Setting the electron affinity of Ge3Sn (R3m) by thickness of a hydrogen-capped film with (11-20) faces

At which thickness of a hydrogen-capped film with (11-20) faces does the electron affinity of Ge3Sn (R3m) reach 3.927 eV, within 0.020 eV? r2SCAN calculations in the unnamed code answer this. The crystal structures were relaxed beforehand with PBE. Calculations are available only at 6.4, 8.5, 10.6 and 12.7 Å.

A first calculation at 6.4 Å returns 3.635 eV.

Starting from an end of the range gave a value that was too low. All remaining settings lie on one side, and 8.5 Å is next. The result is 3.747 eV.

The step helped but did not reach the target. A run further on, at 10.6 Å, yields 3.925 eV.

That result meets the target of 3.927 eV within the tolerance. The search stops after three runs.